# Search for a target Fermi velocity among crystals that contain molybdenum

Target: a Fermi velocity of 7.5 ×10⁵ m/s (tolerance 0.2 ×10⁵ m/s) among 13 crystals that contain molybdenum. I run PW91 in FLEUR MaX-R8.1 on one candidate after another. Before these calculations I had relaxed all crystal structures with PBE. The mean atomic mass is already known for every candidate:

| candidate | structure | mean atomic mass (u) |
|---|---|---|
| AlRu2Mo | Heusler | 81.3 |
| TaMo2 | I4/mmm | 124.3 |
| TaMoN2 | Imm2 | 76.2 |
| WMo2 | Fmmm | 125.2 |
| MoN | WC type | 55.0 |
| MoSiC2 | P-4m2 | 37.0 |
| MoP | WC type | 63.5 |
| RuMo | WC type | 98.5 |
| WMoN2 | P-3m1 | 77.0 |
| NbMoCN | R3m | 53.7 |
| NbMo | Cmmm | 94.4 |
| FeNi2Mo | P4/mmm | 67.3 |
| WMo3 | Cmmm | 117.9 |

For crystals that contain molybdenum, earlier results suggest that the Fermi velocity is mostly higher where the mean atomic mass is higher. I pick candidates on that basis. The first crystal I calculate is MoP, with a Fermi velocity of 6.0 ×10⁵ m/s. Since the value is too low, I pick AlRu2Mo, whose mean atomic mass is higher at 81.3 u. Result: 2.4 ×10⁵ m/s. Against the rule of thumb, AlRu2Mo takes me further from the target. The mean atomic mass alone does not decide it, and I go on. Since the value is too low, I pick WMo2, whose mean atomic mass is higher at 125.2 u. Result: 7.5 ×10⁵ m/s. It matches 7.5 ×10⁵ m/s within the tolerance, so this is the crystal I wanted.